## Looking through films that contain nitrogen for a given ionisation energy

Here 9 films that contain nitrogen are checked one at a time for an ionisation energy of 5.02 eV, to within 0.05 eV, using PBEsol in GPAW. Relaxation of the structures was done separately, with r2SCAN.

We have the band gap for all candidates from earlier calculations. They are listed here.

```
candidate,crystal structure,film,band gap (eV)
BN(10-10),wurtzite,8.8 Å,3.7
Al3SbPN(010),Cm,5.4 Å,0.4
B4PN3(010),Cm,6.8 Å,1.1
In2AsN(100),Pmn2_1,3.9 Å,1.7
AlN(110),zinc blende,9.3 Å,2.7
Si2GeN4(010),P2_1/m,5.9 Å,1.6
NaTaN2(11-20),R-3m,7.8 Å,0.8
Si2N2O(010),Cmc2_1,8.3 Å,3.2
CsCSN(100),Pnma,15.9 Å,4.2
```

For films that contain nitrogen, the band gap and the ionisation energy have mostly risen together in earlier results. So we pick candidates with that in mind.

1. Candidate one is Al3SbPN(010), which gives 4.93 eV.
2. The value falls short, so we pick NaTaN2(11-20), with a larger band gap of 0.8 eV. Its result is 3.74 eV.
3. NaTaN2(11-20) went the wrong way, which shows that the band gap alone does not settle it. Since the result is too low, we turn to Si2N2O(010), which has a larger band gap (3.2 eV). It gives 6.33 eV.
4. By a linear estimate, the target needs a band gap of about 2.0 eV. Among the remaining crystals, In2AsN(100) is closest at 1.7 eV. Its result is 5.02 eV.

Found it after four runs. The search ends.